**Finding the biaxial strain in the (001) plane that gives HfO2 (P2_1/c) a wanted volume per atom**

For HfO2 (P2_1/c), we look for the biaxial strain in the (001) plane that brings the volume per atom to 11.604 Å³, within 0.040 Å³. Each setting is calculated with PBEsol, using VASP. The available settings are 0, +1.5, +3 and +4.5 %. Runs at other values are not possible.

Starting at +1.5 %, the value comes out as 11.473 Å³. Current value: too low. Because stretching a crystal usually gives it more volume, the search moves toward +4.5 %. Result: 11.903 Å³.

The linear estimate from the last two runs is about +2.4 %. The nearest setting that can be used is +3 %. It gives 11.678 Å³. Since +1.5 % and +3 % are adjacent settings and the target 11.604 Å³ lies between their results, the search cannot go further. Neither result is within the tolerance. The closer is +3 %, giving 11.678 Å³. A linear estimate between the two places the target at roughly +2.5 %.